## Search of crystals that contain indium for a given longitudinal speed of sound

Which of 10 crystals that contain indium has a longitudinal speed of sound of 4.546 km/s, within 0.090 km/s? The longitudinal speed of sound is calculated with PET-OMat-S in UPET 0.3.1, one candidate at a time.

The table gives the mean atomic mass, already known, for every candidate.

```
candidate           mean atomic mass (u)
Ga4In2As3P3 (Cm)                    68.9
In3Ni2Pd (Cmmm)                     94.7
Al7In2Ni6 (R3)                      51.4
Li2In5Ag (I4/mmm)                   87.0
AlGa3In4As4P4 (P1)                  69.9
ScAl2InN4 (P3m1)                    33.7
ZrHfInC (P-6m2)                     99.1
YSc2In3N6 (Cm)                      50.6
Ga2InSbN2 (Imm2)                    67.3
AlInAsP (Pmm2)                      61.9
```

In earlier results for crystals that contain indium, the longitudinal speed of sound is mostly lower where the mean atomic mass is higher. Candidates are chosen accordingly. Li2In5Ag comes first and gives 2.998 km/s. Too low, hence a lower mean atomic mass. Ga2InSbN2, at 67.3 u, gives 4.509 km/s. The result is within the tolerance, and this crystal is the one sought.